This section searches 11 crystals of space group R-3c for one with a density of 6.5 g/cm³, within 0.5 g/cm³, calculating one candidate at a time with PBE in VASP 6.6.1. Known values of mean atomic mass for all candidates:

\begin{tabular}{lr}
\hline
candidate & mean atomic mass (u) \\
\hline
Sr3Cl2 & 66.75 \\
Re & 186.21 \\
Zn2Sb3 & 99.21 \\
Be & 9.01 \\
Be3Br2 & 37.37 \\
Si2As3 & 56.19 \\
Si3N2 & 22.45 \\
In2P3 & 64.51 \\
W3C2 & 115.11 \\
Ga2O3 & 37.49 \\
Ge3As2 & 73.55 \\
\hline
\end{tabular}

Among crystals of space group R-3c, a higher mean atomic mass has mostly gone with a higher density in earlier results, and the search uses this as a guide.

A first calculation, for W3C2, yields a density of 16.1 g/cm³. With the value above the target, Be3Br2 is tried next for its lower mean atomic mass of 37.37 u. The result is 2.7 g/cm³. According to a straight line through the last two results, the target corresponds to a mean atomic mass near 59.42 u. Si2As3, whose mean atomic mass of 56.19 u is closest among those left, yields 4.7 g/cm³. From a linear estimate through the last two results, the target lies near a mean atomic mass of 73.13 u. The closest remaining candidate is Ge3As2, at 73.55 u, which gives 5.3 g/cm³. The last two results, joined by a straight line, point to a mean atomic mass of about 108.27 u. Taking Zn2Sb3 (99.21 u), the closest remaining, gives 6.5 g/cm³. With this crystal found, the search is complete after five runs.